Searching crystals of three elements for a chosen effective hole mass

We look for an effective hole mass of 2.03 mₑ, within 0.07 mₑ, among 13 crystals of three elements. Each candidate is calculated separately. The method is rSCAN, the program VASP. For each candidate, earlier calculations provide the band gap. The following table collects them.

\begin{tabular}{lr}
\hline
candidate & band gap (eV) \\
\hline
YAlO3 (cubic perovskite) & 3.405 \\
YPO4 (I4\_1/amd) & 6.588 \\
ZrHfO4 (R-3m) & 3.963 \\
ZrGeO4 (Cmmm) & 1.925 \\
Ti3Si5C8 (P-4) & 1.310 \\
Al2SbAs (P-4m2) & 1.030 \\
LaTeF (P6\_3mc) & 1.817 \\
MgPbP2 (I-42d) & 0.738 \\
SrSn3Te4 (Pm-3m) & 0.365 \\
GaAlAs2 (P-4m2) & 1.426 \\
Si2SnO6 (C222) & 4.017 \\
Sc2TeO2 (I4/mmm) & 0.315 \\
VAlO4 (Cmmm) & 0.447 \\
\hline
\end{tabular}

For crystals of three elements, earlier results link band gap and effective hole mass. Where the band gap is larger, the effective hole mass is mostly larger too. This helps us pick candidates.

First we calculate SrSn3Te4. Its effective hole mass is 0.05 mₑ.

Too low. We need a larger band gap, so we take Si2SnO6 (4.017 eV). It gives 1.99 mₑ.

That is close enough. Si2SnO6 gives 1.99 mₑ, which matches the target of 2.03 mₑ.